## Setting the density of V2H (C2/m) by biaxial strain in the (001) plane

At what biaxial strain in the (001) plane does the density of V2H (C2/m) reach 5.723 g/cm³, within 0.010 g/cm³? We answer this with PBE calculations in SIESTA. We can carry out calculations at 0, +1, +2 and +3 %, and at no other settings.

Starting at +1 %, we obtain 5.826 g/cm³. The current value is too high. As stretching a crystal usually lowers its density, +2 % is the sensible next step, and it gives 5.765 g/cm³.

The last two points, joined by a straight line, meet the target at about +2.7 %. We used +3 %, the nearest setting, which gives 5.699 g/cm³. The search ends without a match. The results for +2 % and +3 %, which are neighbours, bracket 5.723 g/cm³, yet both fall outside the tolerance. +3 % comes closest with 5.699 g/cm³. Linear interpolation puts the target at about +2.6 %.